This section records a search among 9 crystals of three elements for one with a refractive index of 2.207, within 0.020. Each candidate was calculated in turn with LDA+U in the unnamed code. For each candidate, the band gap is already known from earlier calculations. I collect these values in the following table.

<table>
<tr><th>candidate</th><th>structure</th><th>band gap (eV)</th></tr>
<tr><td>Sr2SnO4</td><td>Cmce</td><td>3.22</td></tr>
<tr><td>MgCdTe2</td><td>Pmc2_1</td><td>1.47</td></tr>
<tr><td>MgTiO3</td><td>cubic perovskite</td><td>1.60</td></tr>
<tr><td>Sr2TiO4</td><td>I4/mmm</td><td>2.38</td></tr>
<tr><td>YCuO2</td><td>P6_3/mmc</td><td>3.48</td></tr>
<tr><td>YAgO2</td><td>P6_3/mmc</td><td>2.74</td></tr>
<tr><td>LiYO2</td><td>P6_3/mmc</td><td>3.43</td></tr>
<tr><td>YAuO2</td><td>P6_3/mmc</td><td>2.50</td></tr>
<tr><td>SrTiO3</td><td>cubic perovskite</td><td>2.32</td></tr>
</table>

I relied on a trend seen in earlier results for crystals of three elements: where the band gap is larger, the refractive index mostly falls.

For the first candidate, LiYO2, the refractive index is 1.866.

That is too low, so I turned next to a crystal with a smaller band gap: Sr2TiO4, whose band gap is 2.38 eV. It gives 2.198.

This meets the target: Sr2TiO4 gives 2.198, after two runs in all.